At which biaxial strain in the (0001) plane does the density of CdZnS2 (P3m1) equal 4.47 g/cm³, within 0.01 g/cm³? The question is answered by PBE calculations in GPAW. Calculations can be carried out only at the following settings: -2.4, -1.2, 0, +1.2 and +2.4 %.

The initial run is made at −1.2 % and gives 4.45 g/cm³. At this stage the result was too low. It is known that stretching a crystal usually lowers its density. Accordingly, the search moved to −2.4 %, where the calculated value was 4.52 g/cm³. The target value, 4.47 g/cm³, falls between the results for −2.4 % and −1.2 %, which are neighbouring settings. Neither result lies within the tolerance, and the search therefore found no suitable setting. The setting −1.2 % comes closest, with 4.45 g/cm³, and a linear estimate places the target near −1.5 %.